# ScHf5 (P-62m): setting the lattice parameter a by varying the pressure

The aim is to find the pressure that brings the lattice parameter a of ScHf5 (P-62m) to 5.5257 Å, with a tolerance of 0.0050 Å. Runs were done with PET-MAD-S 1.6 in UPET. It should be kept in mind that calculations are possible at 0, 1, 2, 3 and 4 GPa and at no other settings.

Starting at 0 GPa, the result is 5.5713 Å. The value so far is too high. Since pressure usually shortens the lattice parameters, the next run uses 1 GPa, which gives 5.5474 Å. A linear estimate from the last two runs puts the target at about 1.9 GPa. The closest setting available, 2 GPa, was used and gives 5.5239 Å. This falls within the tolerance, so the search is complete after three runs.